In this example, the question is at which biaxial strain in the (0001) plane the density of Al4In2PN5 (P3m1) reaches 4.465 g/cm³, within 0.006 g/cm³. To answer it, we run calculations with PET-MAD-S 1.6 in UPET. Keep in mind that runs can only be done at the following settings: -1, -0.5, 0, +0.5 and +1 %.

As a first run, we take 0 %. This gives 4.521 g/cm³. So far the value is too high. Since stretching a crystal usually lowers its density, the next setting should lie on the side this points to, so we try +1 %. It gives 4.462 g/cm³. We are now within the tolerance, which ends the search after two runs. For a finer answer, interpolation between the runs puts exactly 4.465 g/cm³ at roughly +0.949 %.